Finding the biaxial strain in the (0001) plane at which Ca3WO6 (R-3) reaches a target band gap

Which biaxial strain in the (0001) plane gives Ca3WO6 (R-3) a band gap of 5.13 eV, within 0.01 eV? Runs with HSE06@PBE in GPAW 26.7.0 are carried out until this is settled. All structures were first relaxed with r2SCAN, and the calculations were then performed on them. The setup permits calculations at -2, -1, 0, +1 and +2 %, and no other values can be chosen.

A first calculation is made at 0 %. The result is 5.22 eV. This lies above the target. A second run at −1 % is needed to establish the direction, and it gives 5.26 eV. The last two runs suggest, by a linear estimate, a setting of about +2.2 %. The closest one available is +2 %, and it yields 5.13 eV. With this value the target of 5.13 eV is met within the tolerance, and the search is finished.